Selecting among films with (100) faces by their minimum direct gap

We searched 12 films with (100) faces for a minimum direct gap of 2.60 eV (within 0.10 eV). The minimum direct gap of each candidate was computed in turn with r2SCAN in VASP. Earlier calculations give the mean nearest-neighbour distance for every candidate, as summarised in the following table.

```
candidate	crystal structure	film	mean nearest-neighbour distance (Å)
Ag3PS4(100)	Pmn2_1	15.1 Å	2.219
K2S3(100)	Cmc2_1	10.8 Å	2.503
AlInP2(100)	Pmn2_1	4.0 Å	2.340
CdSb2(100)	Pna2_1	11.3 Å	2.806
Sr4MgZnN4(100)	Cmmm	8.1 Å	2.164
CsAuO(100)	Cmcm	11.6 Å	2.314
HfTiO4(100)	Pmma	3.9 Å	1.903
AlGa4Sb5(100)	Imm2	4.3 Å	2.607
CaSO4(100)	Cmcm	3.5 Å	1.623
SnSiO4(100)	P-42_1m	6.8 Å	1.740
AlGa2Sb2As(100)	Imm2	8.6 Å	2.549
ThSO(100)	P4/nmm	3.9 Å	2.470
```

We are guided by earlier results for films with (100) faces, in which a larger mean nearest-neighbour distance mostly came with a smaller minimum direct gap.

For AlGa4Sb5(100), the first candidate, we obtain 1.51 eV. To bring the result up, we pick a crystal with a smaller mean nearest-neighbour distance, namely AlInP2(100) (2.340 Å), and obtain 2.54 eV. This meets the target of 2.60 eV within the tolerance, so the search ends with this crystal.